The aim is to find the biaxial strain in the (010) plane at which the volume per atom of Ba2ZrTiO6 (Pmm2) reaches 14.469 Å³, within 0.010 Å³. This is determined from PBE calculations in VASP 6.6.1. The available settings are limited to -0.5, 0, +0.5 and +1 %.

The initial run is at 0 %. It gives 14.268 Å³. The next run uses +0.5 % and gives 14.366 Å³. It was chosen because the value so far is too low and stretching a crystal usually gives it more volume. The last two runs define a straight line that meets the target at about +1.03 %. Running at the nearest available setting, +1 %, gives 14.464 Å³. The value falls inside the tolerance, which ends the search.